In this exercise, the effective electron mass of 13 crystals of space group R3 is calculated one at a time with PBE+D3(BJ) in VASP 6.6.1 until one comes within 0.1 mₑ of 0.8 mₑ. The table below lists the band gap of every candidate, taken from earlier calculations.

| candidate | band gap (eV) |
|---|---|
| LaAsI6 | 2.445 |
| ScAlCl6 | 3.729 |
| SnPbCl6 | 2.608 |
| Li2NbPS6 | 0.690 |
| ScGaCl6 | 3.254 |
| Hf3SeS5 | 0.761 |
| BiSbI6 | 2.129 |
| AlGaBi2O6 | 2.954 |
| CdSnBr6 | 1.808 |
| SnPbBr6 | 1.578 |
| ZnGeBr6 | 1.345 |
| Sn3Se4S2 | 0.594 |
| Sn3Se5S | 0.468 |

For crystals of space group R3, the band gap and the effective electron mass mostly rise together in earlier results, with a larger band gap going with a larger effective electron mass. The choice below follows this.

1. We start with LaAsI6. Its effective electron mass comes out as 1.5 mₑ.
2. The result is too high, so the search moves to a smaller band gap. For ZnGeBr6, with 1.345 eV, the value is 0.6 mₑ.
3. From a linear estimate based on the last two results, the target lies near a band gap of 1.589 eV. We take SnPbBr6 (1.578 eV) and get 1.2 mₑ.

The search ends here with no crystal found. The results and the guiding rule indicate that reaching the target of 0.8 mₑ would need a band gap between 1.345 eV and 1.578 eV. None of the remaining candidates has a band gap in that interval. Closest was ZnGeBr6, at 0.6 mₑ.